Among 16 crystals that contain arsenic, one is sought whose shear modulus equals 39 GPa, to within 1 GPa. Candidates are calculated one after another with PET-OMAD-S+D3(BJ), using UPET.

Previous calculations have established the formation energy of each candidate, and these values are summarized in the table.

| candidate | formation energy (eV/atom) |
|---|---|
| Al2SbAs (Ima2) | −0.16 |
| Al3GaInAs5 (Pm) | −0.28 |
| Al3In2As5 (Imm2) | −0.26 |
| ScAsTe2Se (R3m) | −0.73 |
| Ga6SbAsP4 (Cm) | −0.29 |
| AlGaInSbAs2 (C2) | −0.15 |
| Al4In3As4P3 (R3m) | −0.26 |
| GaIn2Sb2As (Imm2) | −0.04 |
| Al2BSbAs2 (I-4m2) | 0.10 |
| Al3GaIn2As3P3 (Cm) | −0.30 |
| Al5In2As6P (Cm) | −0.30 |
| Al2In4B2Sb3As5 (P1) | 0.09 |
| Al2Ga3As2P3 (R3m) | −0.37 |
| Al5As2P3 (I-4m2) | −0.45 |
| In2SbAs (P-4m2) | −0.04 |
| AsPTe2Se (R3m) | −0.01 |

The choice of candidates rests on earlier findings for crystals that contain arsenic, according to which their formation energies and shear moduli mostly vary in opposite directions.

The initial candidate, Al3GaInAs5, gives a value of 33 GPa. Because this value is below the target, the next calculation concerns Al5As2P3, whose formation energy is lower, at −0.45 eV/atom. It returns 39 GPa. This crystal thus satisfies the condition of the search, which ends here.